For ZnSe (zinc blende), runs with PBEsol in VASP search for the share of Zn replaced by Cd that brings the bulk modulus to 57.8 GPa, within 0.6 GPa. Runs are possible only at 0, 25, 50, 75 and 100 %.

First run: 25 %, giving 61.7 GPa.

Since the value is too high and a single run cannot tell the direction, 50 % is tried next, giving 58.1 GPa.

The target of 57.8 GPa is met within the tolerance, and the search is complete after two runs.